# Search for the biaxial strain in the (0001) plane that gives Co2Ni2Pd (R-3m) a target volume per atom

At which biaxial strain in the (0001) plane does Co2Ni2Pd (R-3m) have a volume per atom of 11.96 Å³? A deviation of up to 0.02 Å³ is accepted. The search uses SevenNet-l3i5 calculations run in SevenNet 0.13.0. The set of accessible settings is limited to -1, 0, +1 and +2 %.

At 0 %, the first run gives 11.81 Å³. Status: the value is too low. Known relation: stretching a crystal usually gives it more volume. Next setting: +1 %. Result: 11.97 Å³.

The tolerance is met. The search concludes with two runs in total. An exact 11.96 Å³ would follow at roughly +0.94 %, by interpolation between runs.